The aim is the thickness of a hydrogen-capped film with (110) faces at which SnC (zinc blende) has a band gap of 2.13 eV, within 0.06 eV. Runs with PBEsol in Quantum ESPRESSO are used to find it. The available settings are limited to 3.6, 5.3, 7.1 and 8.9 Å.

Starting at 8.9 Å gives a value of 1.74 eV. An end-of-range setting was used first. Its value was too low, and only one direction was left open. The next run, at 7.1 Å, gave 2.10 eV. The value is close enough to the target, so no further run is needed. The search took two runs.